The aim is to find the biaxial strain in the (0001) plane at which the density of GeSiC2 (R3m) reaches 4.04 g/cm³, within 0.01 g/cm³. This is determined with GFN1-xTB calculations in tblite. Runs are available at 0, +1, +2 and +3 % and at no intermediate or further settings.

Starting at 0 %, the calculated value is 4.24 g/cm³. So far the result is too high. From physics, stretching a crystal usually lowers its density. Accordingly, +2 % was run next, and it gave 4.11 g/cm³.

A linear estimate based on the last two runs gives +3.1 %. This is rounded to the nearest available setting, +3 %, which gives 4.04 g/cm³. The result is within the tolerance, which ends the search. In total, three runs were needed.